We want to find the pressure at which V12AlSn3 (Pmmm) has a volume per atom of 13.627 Å³, give or take 0.070 Å³. The runs use PBE in SIESTA 5.4.2. For this question the available settings are 0, 5, 10 and 20 GPa. Intermediate values cannot be run.

The search begins at 0 GPa, with a result of 15.098 Å³.

The result so far is too high, and pressure lowers the volume per atom. On that basis the search continues with 5 GPa, which returns 14.664 Å³.

A straight line through the last two runs reaches the target at about 16.9 GPa. The nearest available setting is 20 GPa, which gives 13.665 Å³.

With this result inside the tolerance, the search is complete. It took three runs in total.

For reference, every run is collected in the following table in the order it was carried out.

```
pressure (GPa)  volume per atom (Å³)
0                             15.098
5                             14.664
20                            13.665
```